### Which of the crystals of space group Pmmm comes closest to a target longitudinal speed of sound

Here the task is to pick, out of 9 crystals of space group Pmmm, one whose longitudinal speed of sound is 4.795 km/s, within 0.040 km/s. Each candidate is run separately with SevenNet-0 in SevenNet.

For each candidate, the mean nearest-neighbour distance is available from earlier calculations:

| candidate | mean nearest-neighbour distance (Å) |
|---|---|
| FeCoPt2 | 2.65 |
| FeNiAuPt | 2.66 |
| Pb4SeS3 | 3.01 |
| MnNi5PdPt | 2.51 |
| MnCoNi5Pt | 2.48 |
| FeCoPd2 | 2.66 |
| CoNi2Pt | 2.48 |
| Co2NiPd | 2.46 |
| FeCoNi2 | 2.45 |

Earlier results for crystals of space group Pmmm show that those with a larger mean nearest-neighbour distance mostly have a lower longitudinal speed of sound, which helps guide the choice. I began with CoNi2Pt and got a longitudinal speed of sound of 5.142 km/s. That is too high, so a crystal with a larger mean nearest-neighbour distance comes next: MnNi5PdPt, whose mean nearest-neighbour distance is 2.51 Å. It gives 4.792 km/s. Close enough: this is the crystal that was wanted.